The question is which of 14 crystals that contain nitrogen has a minimum direct gap of 3.73 eV, within 0.10 eV. The minimum direct gap is calculated for one candidate at a time with HSE06 in VASP 6.6.1. These calculations start from structures relaxed with r2SCAN. The mean atomic mass of each candidate is already known. The table lists it.

```
candidate    structure  mean atomic mass (u)
Sc3Al2GaN6          Cm                  28.5
ScGaIn4N6           Cm                  54.8
Mg2AsN3         Cmc2_1                  27.6
AlIn2N3           Immm                  49.8
YAlIn2N4          Pmm2                  50.2
NaTaN2            R-3m                  58.0
Mg2PN3          Cmc2_1                  20.3
Si3Sn3N8            Pm                  39.5
YSc4AlN6            Cm                  31.6
AlB2PN2           P3m1                  17.9
AlGaIn2N4         P3m1                  47.8
Ge3N4           P6_3/m                  39.1
CdGeN2           I-42d                  53.3
Y2Sc2AlInN6       P2/m                  41.1
```

Earlier results for crystals that contain nitrogen show a trend. Those with a higher mean atomic mass mostly have a smaller minimum direct gap. This guides the choice of candidate. Candidate one is CdGeN2. The calculated value is 2.04 eV. This is below the target. The next candidate should have a lower mean atomic mass. The choice is Ge3N4 (39.1 u), which gives 3.72 eV. With this result the search is complete after two runs. This crystal is the answer.